# Pressure required for a target band gap in AlIn2As2P (Cm)

The question is which pressure brings the band gap of AlIn2As2P (Cm) to 0.760 eV, with a tolerance of 0.020 eV. It is answered with PBEsol calculations in GPAW. Geometries come from a prior relaxation with LDA. Only the following settings can be computed: 0, 1.5, 3 and 4.5 GPa.

Starting at 3 GPa, the result is 0.987 eV. The result lies above the target. With only one run the trend is unknown, so 0 GPa is tried next and gives 0.753 eV.

The value falls inside the tolerance, which ends the search. The exact target of 0.760 eV lies at about 0.09 GPa when interpolated between the runs.